How the volume per atom of Sr2IBr3 (P-6m2) depends on share of Br replaced by Cl

For Sr2IBr3 (P-6m2), I searched for the share of Br replaced by Cl that gives a volume per atom of 43.268 Å³, within 0.300 Å³. The runs used r2SCAN in VASP 6.6.1. At the moment the only settings I can compute are 0, 33.3, 66.7 and 100 %.

At 33.3 %, the first result is 46.858 Å³. That lies above the target. A second run at 0 % was needed to find the direction. It gives 49.176 Å³.

A straight line through the last two runs reaches the target at about 85 %. The nearest available setting is 100 %, which gives 43.228 Å³. That result meets the target within the tolerance. No further runs are needed.